For TiCo2MoSi2 (Pmc2_1), the pressure is changed until the lattice parameter c is 5.9620 Å, within 0.0060 Å. All runs are done with PET-OMat-S+D3(BJ) in UPET. Only the values 0, 4, 8 and 16 GPa can be sampled in the calculations.

At 0 GPa, the first run gives 5.9972 Å. The last value was too high. It is known that pressure usually shortens the lattice parameters. This points to 8 GPa as the next setting. The run gave 5.9304 Å.

A linear estimate from the last two runs puts the target near 4.2 GPa. The closest setting is 4 GPa. It gives 5.9624 Å. The result is within the tolerance, so the search stops. In total we made three runs.

The table below lists all runs in the order in which they were made.

```
pressure (GPa)   c (Å)
0               5.9972
8               5.9304
4               5.9624
```